There are 11 crystals of space group I4_1/a that contain oxygen to choose from. We want one with a density of 6.098 g/cm³, give or take 0.100 g/cm³. Each candidate is calculated in turn with LDA in SIESTA 5.4.2.

The mean atomic mass of every candidate is already known. The table lists it.

| candidate | mean atomic mass (u) |
|---|---|
| CdCu2O4 | 43 |
| CaMoO4 | 33 |
| AgTcO4 | 45 |
| CaSeO4 | 31 |
| TiNbO4 | 34 |
| GeSnO4 | 43 |
| ZrGeO4 | 38 |
| NiCu2O4 | 36 |
| ZrTiO4 | 34 |
| SrMoO4 | 41 |
| Cu2PtO4 | 55 |

Earlier results for crystals of space group I4_1/a that contain oxygen show a pattern. Those with a higher mean atomic mass mostly have a higher density. This guides the choice of the next candidate.

First up is Cu2PtO4, with a density of 9.054 g/cm³. The result is above the target. We turn to a crystal with a lower mean atomic mass: SrMoO4, at 41 u. Its result is 4.939 g/cm³. Draw a straight line through the last two points. It reaches the target at a mean atomic mass of roughly 45 u. AgTcO4, at 45 u, is the closest match left. It gives 6.047 g/cm³. That matches the target of 6.098 g/cm³. The search ends here, after three runs.